Screening crystals of two elements by their maximum zone-centre phonon frequency without LO shift

Here is our question. Which of 14 crystals of two elements has a maximum zone-centre phonon frequency without LO shift of 1187.4 cm⁻¹, within 40.0 cm⁻¹? We calculate the maximum zone-centre phonon frequency without LO shift for one candidate at a time, using CHGNet 0.3.0 in the chgnet package.

Earlier calculations give the mean nearest-neighbour distance of each candidate. The table below lists these values.

| candidate | structure | mean nearest-neighbour distance (Å) |
|---|---|---|
| NbSi2 | Fddd | 2.540 |
| TaAu | P4/mmm | 2.917 |
| TiW | Cmmm | 2.731 |
| TiO2 | P6_222 | 1.824 |
| FeTe | rock salt | 2.662 |
| Mo2C | Pbcn | 2.122 |
| IrSn | NiAs type | 2.732 |
| LiF | wurtzite | 1.903 |
| Al3Pt2 | P-3m1 | 2.530 |
| WN | WC type | 2.209 |
| HfC | rock salt | 2.325 |
| CuH | wurtzite | 1.733 |
| SiO2 | Imma | 1.617 |
| LiMg | CsCl type | 2.981 |

For crystals of two elements, a larger mean nearest-neighbour distance mostly goes with a lower maximum zone-centre phonon frequency without LO shift. Earlier results show this. It helps us pick the next candidate. We start with TiO2. The calculation gives 908.0 cm⁻¹. This result is too low. So we pick a crystal with a smaller mean nearest-neighbour distance. We choose SiO2, whose mean nearest-neighbour distance is 1.617 Å. It gives 1211.4 cm⁻¹. Here we have found the crystal we were looking for. No more candidates need checking.